We look for the strain along the line at right angles to a shortest lattice vector under uniaxial stress that brings the film height of ScSb3Te2Se4 (single layer) to 6.79 Å, allowing a deviation of 0.01 Å. The runs are r2SCAN calculations carried out in VASP. Here the available settings are 0, +1, +2 and +3 %, and results exist for no others.

We begin at 0 % and obtain 6.89 Å. We started at one end of the available settings, and the value there is too high. Only the settings on the opposite side can help, so the next run uses +2 % and yields 6.82 Å. Taking the last two runs as points on a straight line puts the target at roughly +2.9 %. Running at +3 %, as near to that as the settings allow, gives 6.79 Å. This meets the target of 6.79 Å within the tolerance, which ends the search.